The question is which pressure brings the lattice parameter b of BaHfInSi2 (Cmmm) to 11.587 Å, within 0.004 Å. Calculations with PET-MAD-S 1.6 in UPET 0.3.1 answer it. The set of possible settings is limited to 0, 0.5, 1 and 1.5 GPa.

The first run, at 0 GPa, gives 11.617 Å. The value so far is too high. It is known that pressure usually shortens the lattice parameters. This points to 1 GPa. The run there gave 11.560 Å. Fitting a straight line to the last two points puts the target at about 0.53 GPa. The run at 0.5 GPa, the nearest option, gives 11.588 Å. This meets the target of 11.587 Å within the tolerance. The search stops after three runs.